### Screening crystals of three elements for a particular band gap

The task is to find, among 9 crystals of three elements, one whose band gap equals 0.919 eV to within 0.200 eV. Candidates are calculated one after another with PBEsol+D3, using SIESTA. For each candidate, the volume per atom is already known from previous calculations:

| candidate | structure | volume per atom (Å³) |
|---|---|---|
| CdGeP2 | I-42d | 22.0 |
| Cd4TeS3 | P3m1 | 25.9 |
| Ag2SiF6 | Fm-3m | 12.0 |
| ZnCd3O4 | P-43m | 15.0 |
| HgAl2Se4 | I-4 | 24.9 |
| CaSi2O5 | C2/c | 10.0 |
| SrCO3 | R-3c | 14.1 |
| ZnCdTe2 | R3m | 30.6 |
| BaB2S4 | Cc | 20.1 |

Earlier results for crystals of three elements show that those with a larger volume per atom mostly have a smaller band gap, and this guides the choice among the candidates.

The first calculation, for SrCO3, yields 4.796 eV. Since the value is too high, the next candidate should have a larger volume per atom. ZnCdTe2, with 30.6 Å³, gives 0.903 eV. With this value close to 0.919 eV, the search has found its crystal after two runs.